To establish the strain along the line at right angles to a shortest lattice vector under uniaxial stress at which the work function of CoC2S2N2 (single layer) equaled 4.872 eV to within 0.010 eV, a series of PBEsol calculations was run in GPAW 26.7.0. The calculations were carried out on structures relaxed with PBE. Only the settings 0, +1.5, +3 and +6 % were available for the calculations.

The search began at +3 %, which gave 4.932 eV.

The first value was too high. To find the direction of change, a run at +1.5 % was added, yielding 4.879 eV. With this value within the tolerance, the search ended.